The aim is to find the number of layers at which the electron affinity of GeS (Pnma) reaches 3.311 eV, within 0.010 eV. Calculations with HSE06@PBE in GPAW answer this. The atomic positions and cell shapes were taken from a prior rev-vdW-DF2 relaxation. Only the settings 1, 2, 3 and 4 layers were available for the runs.

A first calculation at 4 layers returns 3.349 eV.

Since the first setting lies at one end of the range, a result that is too high leaves only one side open. The search moves to 3 layers. This run gives 3.312 eV. This value meets the target of 3.311 eV within the tolerance. The search is complete.